The aim is to find the pressure at which InCo4Bi (P-6m2) has a net spin moment per atom of 0.58 μB, within 0.01 μB. Method: PBEsol in SIESTA. The search is limited to 0, 3, 6 and 12 GPa, as runs at other settings are not possible.

A run at 0 GPa yields 0.64 μB.

Starting at the extreme setting left a value that is too high. Every remaining setting lies on one side. The next run uses 3 GPa and gives 0.59 μB. The result lies within the tolerance, so no further run is needed.